Choice of pressure for a target band gap of GaB5P2N4 (Amm2)

For GaB5P2N4 (Amm2), the pressure giving a band gap of 0.58 eV (within 0.02 eV) is determined by PBE+D3(BJ) calculations in CP2K. The available settings are limited to 0, 1.5, 3 and 4.5 GPa.

A first run at 0 GPa gives 0.98 eV. With the value of the first run too high at the extreme setting, the search can proceed in one direction only. It continues with 3 GPa, giving 0.69 eV. A linear estimate from the last two runs gives about 4.1 GPa. The closest setting available is 4.5 GPa, which yields 0.58 eV. This is within tolerance of the target, 0.58 eV, and the search ends after three runs.

The runs described above are collected below in the order performed.

| pressure (GPa) | band gap (eV) |
|---|---|
| 0 | 0.98 |
| 3 | 0.69 |
| 4.5 | 0.58 |